Which biaxial strain in the (001) plane gives TaVF (Cm) the wanted Fermi velocity

Target: a Fermi velocity of 3.44 ×10⁵ m/s, within 0.02 ×10⁵ m/s, for TaVF (Cm). Setting varied: biaxial strain in the (001) plane. Method: LDA in VASP. Only the settings 0, +1, +2 and +3 % can be computed.

Starting at 0 %, the value is 3.74 ×10⁵ m/s. An extreme setting was tried first and returned a value above the target. The search continues on the one side left, with +2 %, which gives 3.43 ×10⁵ m/s. The result lies close enough to 3.44 ×10⁵ m/s, within the tolerance, and the search is complete.